**A target maximum gap near the Fermi level among point defects in crystals that contain silicon**

We searched 15 point defects in crystals that contain silicon for a maximum gap near the Fermi level of 2.92 eV (tolerance 0.10 eV), calculating one candidate after another with r2SCAN in GPAW. From earlier calculations, the candidates have the following distances to the site's neighbours:

```
candidate  crystal structure                      defect  mean distance to neighbours (Å)
SiGe3                   P3m1  Al-doped, cell of 36 atoms                           2.4536
Si3N4                  I-43d   S-doped, cell of 28 atoms                           2.1160
Si6Ge5C                   Cm                       20% P                           2.3035
Si3Ge                     Cm                      25% As                           2.4208
Si7SnC8                   Pm                     12.5% N                           1.9189
Si3SnO8                 Cmmm  Ge-doped, cell of 24 atoms                           1.8869
SiC                 wurtzite   V-doped, cell of 36 atoms                           1.9711
Ti2Si3C5                P3m1  Sc-doped, cell of 30 atoms                           2.1552
Zr3Si3N8                  R3  Ge-doped, cell of 28 atoms                           2.3895
Si7Ge                     Pm                     7.14% P                           2.3640
Ru4Si3Ge                  R3  Al-doped, cell of 32 atoms                           2.7251
TiSiN2O                 P2_1                      25% Sc                           2.0446
Si4GeSn                 P3m1                     4.17% P                           2.4906
Si5Ge6Sn                  Pm   B-doped, cell of 24 atoms                           2.1648
Si5Ge                     Cm                      25% Sb                           2.5780
```

Going by earlier results for point defects in crystals that contain silicon, candidates with a larger distance to the site's neighbours should mostly have a smaller maximum gap near the Fermi level, so the choice is made on that basis.

First up is Si3Ge with 25% As: its maximum gap near the Fermi level comes out at 0.36 eV. The result is below the target, so we moved to Ge-doped Si3SnO8, whose distance to the site's neighbours is smaller at 1.8869 Å. It gives 3.86 eV. The last two results, taken on a straight line, point to a distance to the site's neighbours near 2.0303 Å. Next is TiSiN2O with 25% Sc, closest at 2.0446 Å. It gives 2.90 eV. That identifies the crystal sought, and no further candidates are needed.